Exercise: finding a wanted maximum zone-centre phonon frequency without LO shift among crystals that contain indium

Problem: which of 8 crystals that contain indium has a maximum zone-centre phonon frequency without LO shift of 328 cm⁻¹, within 20 cm⁻¹? We calculate the maximum zone-centre phonon frequency without LO shift one candidate at a time, with r2SCAN in the unnamed plane-wave code.

We already know the volume per atom for every candidate from earlier calculations. They are collected in the following table.

| candidate | structure | volume per atom (Å³) |
|---|---|---|
| V2Zn5In | C222 | 15.580 |
| Sc3GaInN5 | R3m | 11.223 |
| AlGaIn2Te4 | I-42m | 31.120 |
| InAg | C2/m | 20.921 |
| AlGaIn2Se4 | I-42m | 26.073 |
| Mg2GaIn3O8 | R-3m | 12.180 |
| AlGaIn2Sb4 | R3m | 32.125 |
| CaIn2O4 | spinel | 14.271 |

Earlier results for crystals that contain indium show a trend. Those with a larger volume per atom mostly have a lower maximum zone-centre phonon frequency without LO shift. We use this to guide the choice.

A first calculation for Mg2GaIn3O8 yields a maximum zone-centre phonon frequency without LO shift of 627 cm⁻¹.

That value is too high. A larger volume per atom should help, so we try AlGaIn2Se4 (26.073 Å³). The result is 374 cm⁻¹.

The last result lies above the target. We pick AlGaIn2Te4, since its volume per atom of 31.120 Å³ is larger. Its result is 315 cm⁻¹.

This lies within the tolerance. The search therefore stops at this crystal.